**Selecting among crystals of space group C2 a crystal with a chosen effective electron mass**

In this example we ask which of 10 crystals of space group C2 has an effective electron mass of 0.55 mₑ, within 0.02 mₑ. The effective electron mass is calculated for one candidate at a time, using LDA in SIESTA 5.4.2. The table below lists the band gap of each candidate, as known from earlier calculations.

| candidate | band gap (eV) |
|---|---|
| NaIn2CuTe2Se2 | 0.35 |
| Hf3Ge3N8 | 1.54 |
| Li2Ga2TeS3 | 2.51 |
| YInGe2O7 | 2.82 |
| Al2GaIn2As5 | 0.76 |
| Ga2Au2TeS3 | 0.89 |
| Mg5CdTe6 | 0.33 |
| MgZnSi2Sb2As2 | 0.44 |
| ScInSi2O7 | 3.58 |
| Ga2Cu2TeS3 | 0.79 |

Within crystals of space group C2, earlier results show that the effective electron mass is mostly larger when the band gap is larger. This observation guides the choice that follows.

To begin with, we calculate NaIn2CuTe2Se2 and find an effective electron mass of 0.06 mₑ. We are below the target, so we look for a larger band gap. The choice falls on ScInSi2O7, with 3.58 eV, which gives 0.54 mₑ. This is the crystal we were looking for, and the search ends here after two runs.